### What biaxial strain in the (010) plane gives TaAu3Te2S2 (Cmm2) the density we want?

We want the biaxial strain in the (010) plane at which TaAu3Te2S2 (Cmm2) has a density of 8.084 g/cm³, to within 0.010 g/cm³, and we find it with r2SCAN calculations in VASP. Results can be obtained for -2.4, -1.6, -0.8 and 0 % and nothing in between.

A first calculation at -1.6 % yields 8.172 g/cm³. With the current value too high, we can use a simple physical fact. Stretching a crystal usually lowers its density. Following this, the search moves to -0.8 % and obtains 8.083 g/cm³. With this result inside the tolerance, the search is complete after two runs. An interpolation between the runs suggests that exactly 8.084 g/cm³ would come at about -0.809 %.